## TaS2 (single layer): the biaxial strain in its plane required for a prescribed density of states near the Fermi level

For TaS2 (single layer), we searched for the biaxial strain in its plane yielding a density of states near the Fermi level of 0.57 states/eV per atom within 0.01 states/eV per atom, with each run calculated at the PBE level in Quantum ESPRESSO. Runs can be carried out only at 0, +1, +2 and +4 %, with no intermediate settings.

The search starts at 0 % with a result of 0.51 states/eV per atom.

With the first run placed at one end of the range of settings and its result too low, all remaining candidates lie on a single side. Among them, +2 % comes next, and it gives 0.57 states/eV per atom.

This value is within the tolerance, so the search ends after two runs.